### Picking one of the crystals that contain tungsten by its formation energy

The target is a formation energy of -2.575 eV/atom, with a tolerance of 0.050 eV/atom. There are 13 crystals that contain tungsten to choose from. We calculate them one at a time, with PBEsol in the unnamed code.

Before we start, let us look at what is known. Earlier calculations provide the mean nearest-neighbour distance of each candidate. The table lists them.

```
candidate         mean nearest-neighbour distance (Å)
AlW3 (Pm-3n)                                    2.550
W3MoN4 (P-6m2)                                  2.170
TaWSi2Ge2 (Cmmm)                                2.665
Zr3WN4 (Pm-3m)                                  2.242
TiWSi (P3m1)                                    2.565
Zr2Cr2ReW (C2/m)                                2.710
WMoN2 (Cm)                                      2.142
ZrWO4 (Pc)                                      2.033
Pt2WMo (P4/mmm)                                 2.708
TiW2SnS8 (C2/m)                                 2.414
TiNb2WS8 (Cm)                                   2.320
Pt3Ru3W2 (P-6m2)                                2.702
PtW (R-3m)                                      2.773
```

The mean nearest-neighbour distance is a good guide here. For crystals that contain tungsten, earlier results show that a larger mean nearest-neighbour distance mostly means a higher formation energy. We choose candidates with this in mind.

Let us begin with Zr3WN4. Its formation energy is -1.428 eV/atom. This result is too high. So we pick a crystal with a smaller mean nearest-neighbour distance. We choose WMoN2, whose mean nearest-neighbour distance is 2.142 Å. It gives -0.507 eV/atom. The result for WMoN2 is a surprise. It lies further from the target, although the mean nearest-neighbour distance suggested otherwise. The mean nearest-neighbour distance is not the only factor. The search continues. Since the value is above the target, a candidate with a smaller mean nearest-neighbour distance follows: ZrWO4, at 2.033 Å. Result: -2.571 eV/atom. This crystal is the one we wanted. The search ends after three runs.